This search looks for the biaxial strain in the plane normal to [001] at which ZnSe (zinc blende) has a pressure of 1.01 GPa, within 0.06 GPa. Each run uses PBEsol in the unnamed plane-wave code. Runs are available only at -3, -2, -1.5, -1, -0.5, +1, +1.5, +2, +2.5 and +3 %.

The first setting is +2.5 %. It gives −1.21 GPa.

The last result was too low. The next setting was chosen on the side indicated by a known effect. That effect is that stretching a crystal lowers the pressure in it. With +1.5 %, the value is −0.75 GPa.

The last two runs, joined by a straight line, point to about −2.33 %. The next run is at −2 %, the nearest setting. It gives 1.13 GPa.

The target lies between the results at −2 % and +1.5 %. The next run is at −0.5 %, between them. It gives 0.27 GPa.

The target falls between the values at −2 % and −0.5 %. A run at −1 % gives 0.55 GPa.

The runs at −2 % and −1 % lie on either side of the target. The next setting, −1.5 %, lies between them. The result is 0.83 GPa.

The search ends without a match. The target of 1.01 GPa falls between the results for −2 % and −1.5 %. These are adjacent settings. Neither is within the tolerance. −2 % comes closest, at 1.13 GPa. Interpolating linearly gives about −1.80 %.